### Biaxial strain in the (0001) plane as a route to a target in-plane stress in GaInSbN (P3m1)

Calculations with PET-OMat-S in UPET 0.3.1 are used to find the biaxial strain in the (0001) plane at which GaInSbN (P3m1) has an in-plane stress of −1.19 GPa. A deviation of up to 0.10 GPa is accepted. Only -1, -0.5, +0.5 and +1 % are possible as settings for the runs.

Starting at +0.5 %, the calculation gives 0.65 GPa. The current result is too high, and more stretching needs more tensile stress. The search therefore continues with −1 %, which gives −1.26 GPa. That meets the target within the tolerance, so the search finishes with two runs.